### Setting the change in volume per atom of CsLuTi2O6 (Amm2) through the pressure

At what pressure does the change in volume per atom of CsLuTi2O6 (Amm2) come to -3.060 %, within 0.200 %? The runs below, done with r2SCAN in VASP, answer this. I should say that runs are possible at 1.5, 3, 4.5 and 6 GPa and at nothing in between.

The first run was at 4.5 GPa, with a result of -4.168 %. This is below the target, but a single run doesn't show which way to move. A second run at 3 GPa gave -3.047 %.

This result is close enough to -3.060 %, so no further runs are needed. The search took two runs in total. An interpolation between the runs suggests that exactly -3.060 % would be reached near 3.02 GPa.